A target maximum zone-centre phonon frequency without LO shift among crystals that contain silicon

The task is to find, among 14 crystals that contain silicon, a crystal with a maximum zone-centre phonon frequency without LO shift of 354 cm⁻¹, to within 20 cm⁻¹. Each candidate is calculated separately with CHGNet 0.3.0 in the chgnet package. For every candidate, the volume per atom is already known from earlier calculations. Here they are.

<table>
<tr><th>candidate</th><th>structure</th><th>volume per atom (Å³)</th></tr>
<tr><td>SiGeO4</td><td>Pmn2_1</td><td>8.88</td></tr>
<tr><td>Si5Ge</td><td>Imm2</td><td>20.96</td></tr>
<tr><td>Si7Sn</td><td>R3</td><td>20.33</td></tr>
<tr><td>SiGe3</td><td>P2_1/m</td><td>22.84</td></tr>
<tr><td>WSiO5</td><td>Pmma</td><td>11.45</td></tr>
<tr><td>SiGeO4</td><td>Cmmm</td><td>8.86</td></tr>
<tr><td>TiSiO4</td><td>Cmmm</td><td>9.28</td></tr>
<tr><td>Si7Ge</td><td>Amm2</td><td>20.84</td></tr>
<tr><td>Si3Sn</td><td>P3m1</td><td>23.81</td></tr>
<tr><td>CsRbSiF6</td><td>F-43m</td><td>19.12</td></tr>
<tr><td>Sr2MnSiO6</td><td>P-3m1</td><td>12.50</td></tr>
<tr><td>WSiO4</td><td>P-42_1m</td><td>10.10</td></tr>
<tr><td>FeSi</td><td>P2_13</td><td>10.94</td></tr>
<tr><td>Si5Ge</td><td>P-3m1</td><td>20.91</td></tr>
</table>

Among crystals that contain silicon, a larger volume per atom has mostly gone with a lower maximum zone-centre phonon frequency without LO shift in earlier results. This helps us decide which candidate to try.

The search opens with Si7Ge, whose maximum zone-centre phonon frequency without LO shift turns out to be 396 cm⁻¹. Too high. To bring the value down, we move to a larger volume per atom. The next candidate is Si5Ge (Imm2) with 20.96 Å³, and it gives 388 cm⁻¹. That is too high, so next we pick a crystal with a larger volume per atom: SiGe3, at 22.84 Å³. It gives 415 cm⁻¹. The rule of thumb fails for SiGe3. Its result lies further from the target, so the volume per atom does not tell the whole story. We go on. We are above the target, so the next crystal should have a larger volume per atom. Si3Sn fits, with 23.81 Å³, and gives 344 cm⁻¹. This is within the tolerance of the target, so this crystal is the one we were looking for.